**Identifying a crystal with a required volume per atom among crystals that contain rhenium**

We sought, among 10 crystals that contain rhenium, a crystal with a volume per atom of 14.4 Å³, within 0.1 Å³. The volume per atom was calculated for one candidate at a time with LAK in VASP.

The mean atomic mass of each candidate is already known and is listed below.

| candidate | structure | mean atomic mass (u) |
|---|---|---|
| VRe | CsCl type | 118.6 |
| TiNbRe2 | C2/m | 128.3 |
| ReO3 | ReO3 type | 58.6 |
| CrRe2 | P-3m1 | 141.5 |
| Re3Sn | Pm-3n | 169.3 |
| TaRe | P4/nmm | 183.6 |
| TaNbRe2 | C2/m | 161.6 |
| ReB2 | P6_3/mmc | 69.3 |
| ReW3O12 | P4/mmm | 58.1 |
| Ba2NaReO6 | Fm-3m | 58.0 |

For crystals that contain rhenium, earlier calculations indicate that the volume per atom is mostly larger where the mean atomic mass is higher. This relation informed the order in which candidates were examined.

The first calculation, for TaRe, yields a volume per atom of 16.8 Å³. As the result exceeds the target, we turned to TiNbRe2, whose mean atomic mass is lower (128.3 u). The calculated value is 16.1 Å³. Since the result is too high, a candidate with a lower mean atomic mass was selected, namely ReB2 (69.3 u), which gives 9.2 Å³. Joining the last two points by a straight line suggests a mean atomic mass of roughly 113.8 u. We therefore calculated VRe (118.6 u), the closest of those left, obtaining 14.2 Å³. After four runs, the search was stopped without a match. On the basis of the results obtained and the rule used to guide the search, the crystal sought should have a mean atomic mass between 118.6 u and 128.3 u, but none of the untried candidates falls within this range. The closest value found was that of VRe, at 14.2 Å³.